**Finding the share of P replaced by As that gives Al3Ga2InP6 (Cm) a chosen lattice parameter a**

The aim is to find the share of P replaced by As that brings the lattice parameter a of Al3Ga2InP6 (Cm) to 6.9592 Å within 0.0030 Å. We calculate this with GFN1-xTB in tblite. We compute this quantity only at 0, 33.3, 66.7, 83.3 and 100 %.

A first calculation at 0 % gives 6.9066 Å. The search starts at one end of the range, where the value turns out too low. The remaining settings all lie on one side, and the run with 66.7 % returns 6.9408 Å. Since the step points in the right direction but is too small, the next run is at 100 %. It yields 6.9705 Å. A linear estimate from the last two runs puts the target near 87 %, so we run at 83.3 %, the closest available setting, and obtain 6.9585 Å. The result meets the tolerance, and no further runs are needed.